## Finding a crystal with a chosen band gap among crystals that contain calcium

The task is to find, among 10 crystals that contain calcium, a crystal whose band gap is 2.24 eV within 0.10 eV. The calculations use OFR2 in VASP. They are done one candidate at a time. The following table lists the formation energy of the candidates. All values come from earlier calculations.

| candidate | formation energy (eV/atom) |
|---|---|
| Ba3CaRu2S9 (P-3m1) | −1.1928 |
| Ca3GaO (Pm-3m) | −1.4148 |
| Ba3CaRu2Se9 (P-3m1) | −1.0286 |
| Sr2CaSe3 (P-3m1) | −2.1809 |
| Sr2CaS3 (P-3m1) | −2.3077 |
| Sr2CaTe3 (P-3m1) | −1.8432 |
| SrCa3O4 (Pm-3m) | −2.9467 |
| Sr2CaO3 (P-3m1) | −2.8729 |
| Ba3CaRu2O9 (P-3m1) | −2.2333 |
| Sr3CaO4 (Pm-3m) | −2.8417 |

For crystals that contain calcium, formation energy and band gap tend to move in opposite directions. A higher formation energy mostly means a smaller band gap. This trend steers the search. We calculate Sr2CaTe3 first. Its band gap is 1.81 eV. Below the target, so we move to a lower formation energy. Sr2CaSe3 (−2.1809 eV/atom) yields 2.27 eV. This crystal is the one sought. The search took two runs.